The goal is a volume per atom of 12.83 Å³ for KTaO3 (cubic perovskite), within 0.02 Å³. We look for the biaxial strain in the (001) plane that gives it. The runs use rev-vdW-DF2 in CP2K 2026.2. There are runs at -0.75, 0, +0.75 and +1.5 %. Those are the only settings we can use.

We start at 0 %. The result is 12.67 Å³.

The value came out too low. What we know is that stretching a crystal usually gives it more volume. So +0.75 % is the sensible next step. It gives 12.83 Å³.

This meets the target 12.83 Å³ within the tolerance. No more runs are needed.